Searching crystals that contain nitrogen for a chosen longitudinal speed of sound

The target is a longitudinal speed of sound of 8.4 km/s, with a tolerance of 0.2 km/s. There are 12 crystals that contain nitrogen to choose from. We calculate them one at a time, with PET-OMAD-S in UPET 0.3.1. For each candidate, the volume per atom has been calculated before. These values are collected below.

| candidate | volume per atom (Å³) |
|---|---|
| AlIn7N8 (Pm) | 14.829 |
| MgGeN2 (R-3m) | 9.458 |
| HgSiN2 (R3m) | 12.235 |
| GaInAsN (R3m) | 18.714 |
| GaIn3N4 (P-4m2) | 14.411 |
| Sc2GaInN4 (R-3m) | 11.059 |
| Al4P3N (Pm-3m) | 14.251 |
| Y2Sc3InN6 (Cm) | 12.459 |
| AlBN2 (R3m) | 8.204 |
| AlInB3N5 (Cm) | 8.192 |
| HfWCN (P3m1) | 11.048 |
| Nb3CN (R3m) | 12.472 |

The volume per atom is a good guide here. For crystals that contain nitrogen, earlier results show that a larger volume per atom mostly means a lower longitudinal speed of sound. We choose candidates with this in mind.

First we calculate Y2Sc3InN6. The result is 7.6 km/s. The target is higher than this. We move to a crystal with a smaller volume per atom. That is Sc2GaInN4, at 11.059 Å³. The result is 7.1 km/s. The result for Sc2GaInN4 is a surprise. It lies further from the target, although the volume per atom suggested otherwise. The volume per atom is not the only factor. The search continues. We are below the target. So we look for a smaller volume per atom. MgGeN2, at 9.458 Å³, gives 8.5 km/s. This crystal fits. The search is over.